The exercise asked which of 16 crystals that contain lead had a maximum zone-centre phonon frequency without LO shift of 568 cm⁻¹, within 30 cm⁻¹. The maximum zone-centre phonon frequency without LO shift was calculated with PBEsol in the unnamed code, one candidate at a time.

The table below lists the mean nearest-neighbour distance of each candidate, taken from earlier calculations.

| candidate | structure | mean nearest-neighbour distance (Å) |
|---|---|---|
| HfNbPb2O6 | Pmm2 | 2.122 |
| TiMnCo4Pb2 | P4/nmm | 2.611 |
| CsKPb2I6 | P4/mmm | 3.379 |
| ScNbPb2O6 | Amm2 | 2.030 |
| Pb5Br8Cl2 | P4/n | 3.027 |
| TaFePb2O6 | I4/m | 2.119 |
| SrCaTiPbO6 | I-4 | 2.078 |
| GePb2C | P-4m2 | 2.453 |
| MgPb3O4 | P4/mmm | 2.233 |
| Cs2GePbI6 | Fm-3m | 3.209 |
| MgTi2PbO6 | Pmm2 | 1.925 |
| PbH2 | Pnma | 1.985 |
| BaNb2Al2Pb3O12 | I4mm | 2.090 |
| La3PbAs3S | P-6m2 | 2.880 |
| MgPb2SeS2 | P-3m1 | 2.832 |
| VPbO3 | P4mm | 1.929 |

For crystals that contain lead, earlier results indicated that a larger mean nearest-neighbour distance mostly went with a lower maximum zone-centre phonon frequency without LO shift. We used this to choose among the candidates. We began with La3PbAs3S and obtained 284 cm⁻¹. The last value fell short of the target, so GePb2C, with its smaller mean nearest-neighbour distance of 2.453 Å, was calculated next, giving 430 cm⁻¹. Treating the last two results as lying on a straight line suggested a mean nearest-neighbour distance of about 2.049 Å, so ScNbPb2O6, with 2.030 Å, was calculated next, yielding 730 cm⁻¹. The linear estimate from the last two runs was a mean nearest-neighbour distance of about 2.258 Å. Among the crystals left, MgPb3O4, at 2.233 Å, was nearest, and its calculation gave 580 cm⁻¹. This crystal met the target within the tolerance, and the search ended after four runs.